# The share of Ir replaced by Ni at which Ir (fcc) attains a chosen density

We ask at which share of Ir replaced by Ni the density of Ir (fcc) reaches 22.411 g/cm³, within 0.700 g/cm³, and answer this with PBE calculations in VASP. Runs are available at 0, 25, 50, 75 and 100 % and at no other settings.

A first run at 100 % returns 8.962 g/cm³.

Because the first run was already at a limit of the range and came out too low, the remaining choices all fall on one side. 50 % was next in line and produced 16.333 g/cm³.

Following a straight line through the two most recent runs, we expect the target around 9 %. At 0 %, the nearest available setting, we obtain 21.991 g/cm³.

This is within the tolerance of the target value, so the search ends here after three runs.